For KCoF3 (P4/mmm), the mean nearest-neighbour distance depends on the strain along [100] under uniaxial stress. Runs with SevenNet-l3i5 in SevenNet find the strain along [100] under uniaxial stress that gives 2.1998 Å, within 0.0010 Å. Only the settings -3, -2, -1 and 0 % can be computed.

The first run, at -1 %, gives 2.2078 Å. The value so far is too high. Since stretching a crystal usually moves its atoms apart, the next setting is -3 %. It gives 2.1909 Å. The last two runs define a straight line. It meets the target near -1.9 %. The closest setting is -2 %, which gives 2.1992 Å. This matches 2.1998 Å within the tolerance. The search stops after three runs.